Search over pressure for the volume per atom of YAlO3 (cubic perovskite)

At which pressure does YAlO3 (cubic perovskite) have a volume per atom of 9.452 Å³, within 0.040 Å³? To be answered by SevenNet-0+D3(BJ) calculations in SevenNet. Runs are available only at 0, 5, 10, 15 and 20 GPa.

Run 1, at 0 GPa: 10.055 Å³. Because pressure lowers the volume per atom, a value that is too high calls for a step toward 5 GPa. Run at 5 GPa: 9.828 Å³. From a linear fit to the last two runs, target near 13.3 GPa. Closest setting 15 GPa gives 9.458 Å³. This is within the tolerance around the target of 9.452 Å³, so the search ends here after three runs.